**A screen of crystals of space group R3m that contain selenium by band gap**

This brief searches 11 crystals of space group R3m that contain selenium for one whose band gap is 0.582 eV, to within 0.100 eV. Each candidate is calculated in turn with PBE, using Quantum ESPRESSO. The crystal structures had been relaxed with PBEsol before these calculations. For every candidate, the mean atomic mass is known in advance and given below.

```
candidate     mean atomic mass (u)
Hg2TeSe                      151.9
Zn2TeSe                       84.3
NaAsTeSe                      76.1
MgPbTeSe                     109.5
Hg6Pb2Te6SeS                 155.9
MnZn4Se5                      71.1
Hg7Se2S5                     123.0
Mg2SeS                        39.9
Mg5SeS4                       32.9
Mg3Hg2SeS4                    68.1
Mg4Zn4Se3S5                   47.2
```

The choice here is guided by earlier results for crystals of space group R3m that contain selenium: a higher mean atomic mass mostly comes with a smaller band gap.

First in line is MgPbTeSe, with a calculated value of 0.448 eV. The value falls short of the target, so the next choice is Zn2TeSe, whose mean atomic mass is lower at 84.3 u. Its result is 0.603 eV. With this result, the search has found its crystal after two runs.